The question addressed here is what pressure gives Ge2SiN4 (P2_1/m) a density of 4.719 g/cm³, to within 0.010 g/cm³. Each step is a calculation with PET-OMat-S, carried out in UPET 0.3.1. The available settings are limited to 0, 4, 8 and 12 GPa.

The first run, at 0 GPa, gives 4.544 g/cm³. The current value is too low, and pressure raises the density. The search therefore continued with 4 GPa, which produced 4.637 g/cm³.

A straight line through the last two runs reaches the target at about 7.5 GPa. The nearest available setting is 8 GPa, which gives 4.725 g/cm³. That lies close enough to 4.719 g/cm³, and the search stops after three runs.